Here we look for the number of layers at which the electron affinity of AlCl3 (C2/m) equals 1.423 eV, within 0.010 eV, based on PBE0@PBE calculations in GPAW 26.7.0. All calculations start from structures that had already been relaxed with r2SCAN+D3(BJ). Runs are available only at the following settings: 1, 2, 3 and 4 layers.

At 2 layers, the starting point, the result is 1.564 eV.

The value is above the target, and a single run cannot tell the direction. A second run at 4 layers gives 1.649 eV.

Wrong direction. Switching to the other side, the run at 1 layer gives 1.419 eV.

The result lies within the tolerance, and the search is finished.